We search for the thickness of a film with (11-20) faces that sets the surface energy of MgSiN2 (P3m1) to 0.94 J/m² within 0.02 J/m². Each run uses PBE in GPAW 26.7.0. Calculations are available only at 4.7, 6.2, 7.8 and 9.3 Å.

The first run, at 4.7 Å, gives 1.20 J/m². A value that is too high results from the first, extreme setting. Only the settings on one side stay in play. 7.8 Å follows and gives 0.89 J/m². The values at 4.7 Å and 7.8 Å lie on either side of the target. A run at 6.2 Å in between yields 0.93 J/m². This agrees with the target within the tolerance, and the search ends.